Target: a minimum direct gap of 4.32 eV for GaN (rock salt), within 0.01 eV. Setting: biaxial strain in the (110) plane. Method: HSE06 in VASP. Calculations are available only at -1.5, -0.75, 0, +0.75 and +1.5 %.

At 0 %, the result is 4.21 eV.
Too low so far. With one run, the way is unclear. We test -0.75 %, which gives 4.28 eV.
Drawing a straight line through the last two results points to about -1.18 %. At the nearest setting, -1.5 %, the result is 4.35 eV.
Between the neighbouring settings -1.5 % and -0.75 %, the result passes through the target of 4.32 eV. Neither setting is within the tolerance. The nearest result is 4.35 eV at -1.5 %. By linear interpolation, the target would be reached at about -1.18 %.